This search addresses the biaxial strain in the (001) plane at which Y3ScCu4 (Im-3m) attains an in-plane stress of 1.56 GPa (tolerance 0.40 GPa), using VASP 6.6.1 at the PBE level. Only the settings -3, -1.5, +1.5 and +3 % were accessible to the calculations.

The search is started at −3 %, where −3.60 GPa is obtained.
The current value was too low. Given that more stretching needs more tensile stress, a run at +1.5 % was carried out, and 1.73 GPa was found.
With this value, the target of 1.56 GPa is reached within the tolerance after two runs, and the search was stopped.
Interpolation between the runs places a value of exactly 1.56 GPa at about +1.36 %.